We ask at which biaxial strain in the (10-10) plane the volume per atom of ZnO (wurtzite) reaches 11.37 Å³, within 0.01 Å³, and answer with LDA calculations in GPAW 26.7.0. Runs are available at -0.8, 0, +0.8 and +1.6 % and at no other setting.

Our first run uses 0 % and returns 11.22 Å³. The value so far is too low. Since stretching a crystal usually gives it more volume, the search moves to +1.6 %, which gives 11.37 Å³. The result lies within the tolerance, which ends the search after two runs.